Using PBEsol in the unnamed code, we look for the thickness of a film with (10-10) faces that brings the surface energy of GaN (wurtzite) to 1.619 J/m², within 0.008 J/m². The set of allowed settings is limited to 5.5, 8.3, 11 and 13.8 Å.

As a starting point, we take 8.3 Å. The result is 1.750 J/m². The result lies too high. One point alone does not show the trend, so we add a run at 13.8 Å, which yields 1.778 J/m². That step moved away from the target. We therefore go to the other side, to 5.5 Å, which gives 1.623 J/m². Since this is close enough to 1.619 J/m², the search is complete.